The search is for a crystal among 14 crystals that contain silver whose formation energy is −0.5753 eV/atom, within 0.0300 eV/atom. Candidates are calculated one at a time with PET-OMAD-S in UPET. The table below lists the volume per atom of each candidate, taken from calculations made earlier.

```
candidate	structure	volume per atom (Å³)
AlCd2AgSe4	I-42m	26.057
AgHgI2	P3m1	38.392
Rb3AgCl4	Pm-3m	30.904
NbAg3Se4	Imm2	25.610
K4AlAgSn2	C2/m	34.282
Al3Ag	C2/m	16.186
InAg5SnSb	Pmm2	19.515
Cu3AgPt2	Amm2	13.517
AgPt	P4/mmm	15.655
MgZnAg2	Heusler	16.196
Li2InAg	Heusler	16.344
Zn2AlAg2As	P4mm	16.865
V3Ag	Cu3Au type	13.913
MgZnAgSn	F-43m	19.110
```

For crystals that contain silver, previous results indicate that the formation energy is mostly lower where the volume per atom is larger. The search uses this to select candidates.

The search starts with NbAg3Se4, which gives −0.2262 eV/atom. Since the value is too high, Rb3AgCl4 is chosen next for its larger volume per atom of 30.904 Å³. It yields −1.4744 eV/atom. By a linear estimate, a volume per atom of about 27.091 Å³ should meet the target. Among the remaining crystals, AlCd2AgSe4 lies nearest with 26.057 Å³. Its result is −0.5675 eV/atom. With this result the search is complete after three runs, and this crystal is the one sought.